Control of the transverse strain of ZnCd3S4 (Cm) by the strain along [100] under uniaxial stress

The aim is to find the strain along [100] under uniaxial stress that brings the transverse strain of ZnCd3S4 (Cm) to 0.8 % within 0.1 %. We calculate this with optB88-vdW in SIESTA 5.4.2. We compute this quantity only at -2.4, -1.2, +1.2 and +2.4 %.

We start at -1.2 % and obtain 0.4 %.

So far the value is too low. The known trend that a crystal that is stretched in one direction usually shrinks across it points toward -2.4 %, and the run there produces 0.9 %.

The result meets the tolerance, and no further runs are needed.

By interpolation between the runs, the exact target of 0.8 % corresponds to about -2.16 %.